At which pressure does the band gap of ScAuCl4 (C2/m) come to 0.94 eV, within 0.02 eV? Calculations with PBE+D3(BJ), carried out in GPAW, are used to answer this. The settings for which runs can be made are limited to 0, 1.5, 3 and 6 GPa. Values between or beyond these cannot be calculated.

The first run, at 0 GPa, gives 1.09 eV. The first run, at the extreme setting, gave a value that was too high, which leaves only one direction open. The run at 3 GPa comes next and yields 0.84 eV. The straight line through the two most recent results meets the target at roughly 1.8 GPa. At 1.5 GPa, the nearest setting available, the result is 0.93 eV. The result agrees with the target of 0.94 eV within the tolerance, so the search is complete after three runs.

The table below summarises every run described so far, arranged in the order of execution.

| pressure (GPa) | band gap (eV) |
|---|---|
| 0 | 1.09 |
| 3 | 0.84 |
| 1.5 | 0.93 |